The task in this entry is to find, among 9 crystals that contain vanadium, one whose phonon-limited resistivity at 300 K is 12.10 μΩ cm within 0.50 μΩ cm. Each candidate is calculated separately with PBEsol in the unnamed code. The Drude plasma energy of each candidate is known from earlier calculations and is listed below.

```
candidate           Drude plasma energy (eV)
V2AlC (R-3m)                            3.81
NbVC2 (R-3m)                            5.43
Ta2VCN2 (P3m1)                          3.69
V3Cu2 (I4/mmm)                          4.07
TaVMoC2 (R3m)                           5.55
Ta5V (Cmmm)                             7.47
TaV2 (cubic Laves)                      3.45
VMoN (Imma)                             3.60
VMoN2 (Imm2)                            4.99
```

For crystals that contain vanadium, earlier results show that a lower phonon-limited resistivity at 300 K mostly comes with a higher Drude plasma energy. This guides my choice among the candidates.

1. The first candidate is V3Cu2, and its phonon-limited resistivity at 300 K comes out as 30.30 μΩ cm.
2. Too high. I therefore pick VMoN2, whose Drude plasma energy is higher at 4.99 eV, and obtain 12.36 μΩ cm.

This crystal meets the target of 12.10 μΩ cm, so the search ends here.